We looked for a mean nearest-neighbour distance of 2.4698 Å, within 0.0200 Å, among 11 crystals that contain niobium. One candidate at a time was calculated with PBE+D3(BJ) in VASP.

The mean atomic mass of each candidate is already known and is listed below.

```
candidate   structure  mean atomic mass (u)
TaNbSb2C4        P3m1                  70.7
NbSbS4          P-6m2                  57.2
NbWO4           P-6m2                  56.8
Nb4Se5S3           Cm                  71.9
NbWTe2SeS        P3m1                 107.2
Nb2SbAsO8          Pm                  42.5
TaNbW2S8         Pmm2                  74.8
ZrHfNb2O8        Pmm2                  48.6
Nb2W2Se3S5       P3m1                  79.2
NbSnTe4         P-3m1                 120.3
Nb3MoSeS7        P3m1                  56.5
```

The search is guided by a trend seen in earlier results for crystals that contain niobium. In these, a higher mean atomic mass is mostly accompanied by a larger mean nearest-neighbour distance.

NbWTe2SeS was calculated first and gave a mean nearest-neighbour distance of 2.5878 Å. The value was too high. The next candidate, Nb2W2Se3S5, has a lower mean atomic mass of 79.2 u, and it gave 2.4670 Å. It is therefore the crystal that was looked for. The search required two runs.